## Picking a crystal with a set maximum zone-centre phonon frequency without LO shift from crystals of space group P3m1

The question is which of 10 crystals of space group P3m1 has a maximum zone-centre phonon frequency without LO shift of 201.89 cm⁻¹, within 20.00 cm⁻¹. To answer it, the maximum zone-centre phonon frequency without LO shift is calculated with PBEsol in VASP 6.6.1, one candidate after the other.

Earlier calculations give the mean nearest-neighbour distance for every candidate, as shown in the table.

| candidate | mean nearest-neighbour distance (Å) |
|---|---|
| Ga8As7P | 2.4291 |
| HfHgCO | 2.0259 |
| TiHgCO | 1.9394 |
| ZrSi7C8 | 1.9078 |
| ZrHgCO | 2.0361 |
| MnHgTeSe | 2.6252 |
| SiGe3 | 2.4157 |
| Mg3Zn2CdSe6 | 2.5111 |
| MgHgTe2 | 2.8002 |
| Al2GaIn3P6 | 2.4253 |

Within crystals of space group P3m1, those with a larger mean nearest-neighbour distance have mostly shown a lower maximum zone-centre phonon frequency without LO shift in earlier results, and this guides the search.

First in line is Al2GaIn3P6, with a calculated value of 445.11 cm⁻¹.

Too high. A larger mean nearest-neighbour distance should help, so MnHgTeSe (2.6252 Å) comes next and yields 190.43 cm⁻¹.

With this result, the search has found its crystal after two runs.